# Finding the pressure at which Ti4CN3 (Pmmm) reaches a set density

Which pressure brings the density of Ti4CN3 (Pmmm) to 5.38 g/cm³, within 0.01 g/cm³? Calculations with MACE-MPA-0, done in MACE 0.3.16, settle this. Runs are possible only at 0, 3, 6, 9 and 12 GPa.

The first run, at 12 GPa, gives 5.49 g/cm³.
The value is too high. We know that pressure raises the density. So we move to 9 GPa. The result is 5.43 g/cm³.
A linear estimate from the last two runs gives about 6.5 GPa. The run is made at 6 GPa, the nearest setting. Result: 5.38 g/cm³.
This lies within the tolerance. The search is complete after three runs.